### Search among sheets that contain tellurium for a given effective electron mass

An effective electron mass of 0.190 mₑ, with a tolerance of 0.009 mₑ, is to be found among 13 sheets that contain tellurium. Each candidate is calculated separately with rev-vdW-DF2 in VASP.

The following table lists the previously calculated minimum direct gap of each candidate.

| candidate | form | minimum direct gap (eV) |
|---|---|---|
| Sn2BiSb3Te8 | 2 layers | 0.4 |
| ZnBi2Te4 | single layer | 1.0 |
| Sb4Te4SeS | 2 layers | 0.4 |
| SnPbTe2 | 2 layers | 0.7 |
| WMoTe4 | single layer | 1.1 |
| Ga2TeS | single layer | 0.9 |
| InSiTe3 | 2 layers | 0.6 |
| SnSb2Te4 | 2 layers | 0.3 |
| BiSb5Te7Se2 | single layer | 0.9 |
| SnBiSbTe4 | 2 layers | 0.4 |
| In6TeSe2S3 | single layer | 1.3 |
| Bi2Sb2Te5S | single layer | 1.0 |
| ZnSnTe2 | single layer | 1.1 |

The choice was guided by a trend seen in earlier results for sheets that contain tellurium: a larger minimum direct gap mostly comes with a larger effective electron mass.

A first calculation for SnPbTe2 yields 0.104 mₑ.

This is too low, so a crystal with a larger minimum direct gap is taken next: ZnBi2Te4, with a minimum direct gap of 1.0 eV. It gives 0.218 mₑ.

The value is too high. A candidate with a smaller minimum direct gap, Ga2TeS at 0.9 eV, was calculated next and yields 0.186 mₑ.

The search therefore stops here, since this is the crystal that was sought.